Search among crystals that contain tellurium for a target minimum direct gap

This memo sets out a search among 14 crystals that contain tellurium for a minimum direct gap of 1.74 eV within 0.10 eV, calculating one candidate at a time with G0W0@PBE in ABINIT. The geometries used here are those obtained from an earlier relaxation with PBE. For guidance, the mean atomic mass of each candidate, already known, is tabulated below.

| candidate | structure | mean atomic mass (u) |
|---|---|---|
| ZnTe | zinc blende | 96 |
| K2Te | antifluorite | 69 |
| Cd2TeS | P-4m2 | 96 |
| PbTe | rock salt | 167 |
| Li2Te | antifluorite | 47 |
| CsNaTe | P4/nmm | 94 |
| Zn3TeSeS | P3m1 | 72 |
| MgTe | zinc blende | 76 |
| CaTe | rock salt | 84 |
| Na2Te | antifluorite | 58 |
| ZnTe | wurtzite | 96 |
| MgTe | NiAs type | 76 |
| CdTe | wurtzite | 120 |
| Cd3Te2Se | P3m1 | 112 |

Past results for crystals that contain tellurium suggest that a higher mean atomic mass mostly means a smaller minimum direct gap, and this is used to guide the search.

We began with MgTe (zinc blende), which gives 3.56 eV. Being too high, this points towards a higher mean atomic mass. The candidate CdTe, with a mean atomic mass of 120 u, gives 1.30 eV. The last two results, joined by a straight line, point to a mean atomic mass of about 111 u. Cd3Te2Se, with 112 u, is the closest remaining candidate and gives 0.79 eV. Contrary to the rule of thumb, Cd3Te2Se took the value further from the target, which shows that more than the mean atomic mass is involved. Next comes CsNaTe, chosen for its lower mean atomic mass of 94 u because the last result was too low, and it yields 3.24 eV. The value exceeds the target. We therefore moved to ZnTe (zinc blende), whose mean atomic mass is higher at 96 u, and obtained 1.74 eV. This is the crystal sought, and the search ends after five runs.